Using PBE in GPAW 26.7.0, runs at several settings of the biaxial strain in the (0001) plane are made until the maximum zone-centre phonon frequency without LO shift of Si3Ge (R3m) lies within 1 cm⁻¹ of 458 cm⁻¹. Calculations are available only at 0, +1.5, +3 and +4.5 %.

At +1.5 %, the first run yields 468 cm⁻¹. Being above the target, this result alone does not show which way to move. A run at +3 % gives 464 cm⁻¹.

From a linear estimate through the last two points, the target lies at about +5.2 %. The run at the nearest available setting, +4.5 %, gives 458 cm⁻¹. With this result inside the tolerance, the search is complete after three runs.